## Finding the biaxial strain in the (100) plane that gives HfTiWMoO8 (Pmmm) a chosen strain normal to the plane

We asked at which biaxial strain in the (100) plane the strain normal to the plane of HfTiWMoO8 (Pmmm) reaches 1.0 %, to within 0.2 %, and answered this with PBE calculations in VASP. Runs could be performed only at -2, -1, +1 and +2 %.

The search begins at +2 %, with a result of −1.9 %. Our value is too low. We know that a crystal that is stretched in a plane usually gets thinner across it, so the next setting to try is +1 %, and it yields −1.0 %. A straight line through the last two runs reaches the target at about −1.2 %. The nearest available setting is −1 %, which gives 1.0 %. The result falls within the tolerance, which completes the search after three runs.